This page records a search for the strain along [100] under uniaxial stress at which the band gap of Nb2O5 (Cmmm) comes to 1.86 eV, with a tolerance of 0.01 eV. All runs use r2SCAN in VASP. Before these calculations, all structures had been relaxed using PBEsol. Only the settings -0.8, 0, +0.8 and +1.6 % are available for runs.

The first run, at -0.8 %, gives 1.95 eV. The first setting tried sits at the edge of the range, and the result was too high. Only settings on one side are left to try. 0 % comes next and yields 1.92 eV. Drawing a straight line through the last two results puts the target at roughly +1.60 %. We therefore run at +1.6 %, the closest setting available, and get 1.86 eV. The result lies within the tolerance, which ends the search after three runs.